The task is to pick from 11 crystals of four elements the one whose volume per atom is 23.63 Å³, to within 0.60 Å³. Each candidate in turn is calculated with PBEsol, using VASP.

The candidates and their known mean atomic mass are as follows.

```
candidate           mean atomic mass (u)
SiGe2SnO8 (Imm2)                    35.0
BeCdSeS (P3m1)                      58.1
SnPbTeSe (Pm)                      133.1
MgZnCd2Se4 (R3m)                    78.8
Rb2HgRuF6 (Fm-3m)                   58.7
Ga2CuAgSe4 (I-42m)                  78.3
MgCu2SnS4 (I-42m)                   49.8
Cd5PbSe3S3 (P3m1)                   91.9
BaNdV2O5 (P4/mmm)                   51.5
ZrTi2TaSi4 (Fmmm)                   60.0
GaInAsP (Pm)                        72.6
```

In crystals of four elements, a higher mean atomic mass tends to come with a larger volume per atom. Earlier results show this, and it steers the next pick.

SnPbTeSe is tried first. Its volume per atom is 30.35 Å³. We need to come down, so we choose Cd5PbSe3S3, whose mean atomic mass is lower, at 91.9 u. This gives 27.99 Å³. This lies above the target. We move to a lower mean atomic mass and pick GaInAsP (72.6 u). It gives 23.90 Å³. So this crystal is the one. The search took three runs.